At which pressure does the density of Rh (fcc) come to 13.00 g/cm³, to within 0.04 g/cm³? Calculations with LDA in VASP 6.6.1 are used to answer this. Calculations are available only at the following settings: 0, 5, 10 and 15 GPa.

The first run, at 0 GPa, gives 12.91 g/cm³. So far the result is too low. It is known that pressure raises the density. The search therefore moves to 10 GPa, which yields 13.29 g/cm³.

Since the target falls between the values obtained at 0 GPa and 10 GPa, an intermediate setting, 5 GPa, is tried next. The result is 13.11 g/cm³. The target of 13.00 g/cm³ is not reached within the tolerance at any available setting. It falls between the values obtained at 0 GPa and 5 GPa, which are neighbours in the list of settings. The setting 0 GPa gives the nearest value, 12.91 g/cm³, and linear interpolation suggests about 2.3 GPa for the target.